Adjusting the pressure until KTi2BiO6 (P4/mmm) has the wanted minimum direct gap

The question is at which pressure the minimum direct gap of KTi2BiO6 (P4/mmm) reaches 2.289 eV, within 0.008 eV. I answer it with WC calculations in PySCF. These values use structures that I first relax with PBEsol. I can run the calculations at 0, 2.5, 5 and 10 GPa and at no other settings.

The first run, at 0 GPa, gives 2.224 eV. A value below the target came from the very first run, which used an extreme setting. Only the settings on the opposite side are left, and 5 GPa is tried next, giving 2.304 eV.

The target lies between the results at 0 GPa and 5 GPa, so I try 2.5 GPa, which lies between them. It gives 2.265 eV. Although 2.289 eV falls between the results for the neighbouring settings 2.5 GPa and 5 GPa, neither of them comes within the tolerance, so the search ends without a match. Of the two, 5 GPa comes closest with 2.304 eV, and interpolating linearly between them puts the target near 4.0 GPa.